**Elastic constant C12 across crystals of the CsCl type: search for a target value**

I wanted to find which of 10 crystals of the CsCl type has an elastic constant C12 of 35 GPa, within 6 GPa, calculating the elastic constant C12 for one candidate at a time with MACE-MPA-0 in MACE 0.3.16.

I start from the mean nearest-neighbour distance of the candidates, which earlier calculations have already determined. The values are listed below.

```
candidate  mean nearest-neighbour distance (Å)
GdMg                                    3.3104
AgPb                                    3.1833
TiAg                                    2.8477
CoGe                                    2.4934
LuAg                                    3.0901
MgPd                                    2.7534
HfRu                                    2.8095
TaW                                     2.8103
RuSi                                    2.5400
ZrOs                                    2.8488
```

I guide the choice by a trend seen in earlier results for crystals of the CsCl type: those with a larger mean nearest-neighbour distance mostly have a lower elastic constant C12.

1. Starting candidate: TiAg, result 98 GPa.
2. To bring the value down, I picked LuAg, with a larger mean nearest-neighbour distance (3.0901 Å), and got 56 GPa.
3. From a straight line through the last two results, the target lies at a mean nearest-neighbour distance of about 3.2113 Å. The run for AgPb, the nearest remaining candidate at 3.1833 Å, gave 44 GPa.
4. The two latest results, joined by a straight line, point to a mean nearest-neighbour distance of roughly 3.2532 Å. I chose GdMg, whose mean nearest-neighbour distance of 3.3104 Å is closest, and got 33 GPa.

This crystal is the one I was looking for.